The question: at which strain along [0001] under uniaxial stress does the transverse strain of Si3N4 (P31c) reach 0.43 %, within 0.05 %? We answer it with PBE calculations in VASP. Only -2.4, -1.2, +1.2 and +2.4 % can be used as settings.

First run: +1.2 %. Result: -0.27 %. So far the value is too low. Physics helps here: a crystal that is stretched in one direction usually shrinks across it. The next run therefore uses -1.2 % and gives 0.27 %.

Draw a straight line through the last two points. It hits the target near -1.9 %. The next run is at -2.4 % and gives 0.54 %. The neighbours -2.4 % and -1.2 % enclose the target of 0.43 %. Still, neither result is within the tolerance. The best available setting is -2.4 %, with 0.54 %. A linear estimate places the target at roughly -1.9 %.

Below are all the runs from above. They appear in the order in which they were made.

```
strain (%)  transverse strain (%)
1.2                         -0.27
-1.2                         0.27
-2.4                         0.54
```